### Screening crystals that contain gallium by minimum direct gap

The task is to find, among 13 crystals that contain gallium, a crystal with a minimum direct gap of 1.8 eV, to within 0.1 eV. Each candidate is calculated separately with TASK in GPAW. Before these calculations, each structure had been relaxed with r2SCAN.

Each candidate comes with a known mean atomic mass, as listed here.

```
candidate   structure  mean atomic mass (u)
GaCuSiSe4         I-4                    68
Al2GaAs3         P3m1                    58
AlGa2InAs4      P-4m2                    73
GaAuSiSe4         I-4                    87
GaAsS4            I-4                    45
GaAlAs2          P3m1                    62
Ga2CdSiAs4      I-42m                    72
Ga4AsP3         P-43m                    56
LiGaSiSe4         I-4                    60
NaGa2CuTe4      I-42m                    92
Al5Ga3As8          Cm                    59
GaBSb2          P-4m2                    81
Ga2S3          I4_1md                    47
```

For crystals that contain gallium, earlier results suggest a pattern. Where the mean atomic mass is higher, the minimum direct gap is mostly smaller. We let this guide the search.

Our first calculation is for GaBSb2. The minimum direct gap is 0.3 eV. That is too low, so next we pick a crystal with a lower mean atomic mass: GaAlAs2, at 62 u. It gives 1.8 eV. We are now within the tolerance, so this is the crystal the search was meant to find.